The aim is to find the share of Si replaced by Ge for which SiO2 (P1) has a band gap of 3.61 eV, to within 0.10 eV. Calculations with PBEsol, carried out in the unnamed code, serve this purpose. Calculations can be performed only at the following settings: 0, 25, 50, 75 and 100 %.

An initial calculation at 25 % yields 4.93 eV. This value is too high, and a single run does not indicate in which direction to proceed. A second run is therefore made at 50 %, giving 4.33 eV. A straight line through the last two runs reaches the target at about 80 %. The nearest available setting is 75 %, which gives 3.96 eV. Drawing a straight line through the two most recent runs gives an estimate of about 99 %. Of the available settings, 100 % lies nearest, and the run there gives 3.62 eV. The result is therefore close enough to the target of 3.61 eV, and the search ends after four runs.